For AlCl3 (C2/m), we look for the pressure that gives a volume per atom of 19.977 Å³ (within 0.200 Å³). Calculations with MACE-MPA-0+D3(BJ) in MACE will tell us. We can only run the calculation at a fixed set of settings. These are 0, 1, 2 and 4 GPa.

Run one, at 0 GPa, gives 22.918 Å³. So far the value is too high. Since pressure lowers the volume per atom, the search moves to 2 GPa. That run gives 20.969 Å³.

We moved toward the target but stopped short. The next run is at 4 GPa, further on. The result is 19.890 Å³. The search ends here. 19.890 Å³ at 4 GPa meets the target of 19.977 Å³. An interpolation between runs puts exactly 19.977 Å³ at roughly 3.84 GPa.

For reference, the next table repeats each run from the text above, in the sequence in which the runs were carried out.

```
pressure (GPa),volume per atom (Å³)
0,22.918
2,20.969
4,19.890
```